The task is to find a crystal with a density of 6.78 g/cm³, within 0.10 g/cm³, among 9 crystals that contain oxygen. Each candidate is calculated separately with r2SCAN+D4 in the unnamed code.

The candidates and their known mean atomic masses appear in the table.

| candidate | mean atomic mass (u) |
|---|---|
| RbBrO3 (R3m) | 43 |
| GaInCdO4 (Imma) | 52 |
| Na2InAgO2 (I4mm) | 50 |
| HgO2 (Pa-3) | 78 |
| CaO (rock salt) | 28 |
| CsS2O6 (Fd-3m) | 33 |
| BiSbAs2O8 (Pm) | 51 |
| RbClO3 (R3m) | 34 |
| SrCu2O2 (I4_1/amd) | 49 |

In earlier results for crystals that contain oxygen, the mean atomic mass and the density mostly rise together, so a higher mean atomic mass points to a higher density. This rule informs the choice.

The first candidate is SrCu2O2. Its density comes out as 5.68 g/cm³. This is too low, so a crystal with a higher mean atomic mass comes next. It is BiSbAs2O8, with a mean atomic mass of 51 u, and it gives 5.78 g/cm³. Too low a result points to a crystal with a higher mean atomic mass. The choice is GaInCdO4, with 52 u. It yields 6.85 g/cm³. The result falls within the tolerance around the target. This crystal is therefore the one looked for, found after three runs.